Zn3Ni10Si3 (Amm2): adjusting the biaxial strain in the (010) plane to match a given volume per atom

In this exercise we ask at which biaxial strain in the (010) plane the volume per atom of Zn3Ni10Si3 (Amm2) reaches 11.402 Å³, within 0.006 Å³. We answer it with MACE-MPA-0 calculations in MACE 0.3.16. Only the settings -0.75, 0, +0.75 and +1.5 % are open to us, so we work with these.

At 0 %, the first calculation gives 11.363 Å³. So far the result is too low. Here it helps that stretching a crystal usually gives it more volume. Following that, we move to +0.75 %, which gives 11.404 Å³. That is within the tolerance of the target, so no further runs are needed.